## Search among crystals that contain aluminium for a specified formation energy

For a set of 11 crystals that contain aluminium, a candidate with a formation energy of -0.4838 eV/atom, within 0.0200 eV/atom, was sought. The calculations were performed with UPET 0.3.1 and PET-OMat-S, one candidate at a time.

Below, the mean nearest-neighbour distance known from earlier calculations is tabulated for each of the candidates.

| candidate | structure | mean nearest-neighbour distance (Å) |
|---|---|---|
| Al5Cu4Ag | Cm | 2.493 |
| ScAl2GaN4 | P4/mmm | 2.054 |
| AlAu2 | P6_3/mmc | 2.696 |
| AlIn3N4 | Pm | 2.039 |
| Zn2AlNi3 | P4/mmm | 2.493 |
| AlAg | CsCl type | 2.792 |
| Al3Ag | P-6m2 | 2.810 |
| AlGaNi4Re2 | C2/m | 2.564 |
| Al6Sn | C2/m | 2.829 |
| AlGa4P5 | I-4 | 2.382 |
| Al2Ga6In4Sb9As3 | Cm | 2.643 |

For crystals that contain aluminium, earlier results indicate that the formation energy is mostly higher when the mean nearest-neighbour distance is larger. This relation was applied in selecting the candidates.

The first candidate was Al6Sn, for which a formation energy of 0.0790 eV/atom was obtained.

This result is too high, so a crystal with a smaller mean nearest-neighbour distance was chosen next: AlGa4P5, whose mean nearest-neighbour distance is 2.382 Å. It gave -0.4618 eV/atom.

As the value was too high, ScAl2GaN4 was taken next because of its smaller mean nearest-neighbour distance of 2.054 Å. A value of -1.0348 eV/atom was obtained.

The search was ended without a match after three runs. From the results obtained and the rule used to guide the search, the wanted crystal would be expected to have a mean nearest-neighbour distance between 2.054 Å and 2.382 Å, but none of the untried candidates falls within this interval. The closest value was found for AlGa4P5, at -0.4618 eV/atom.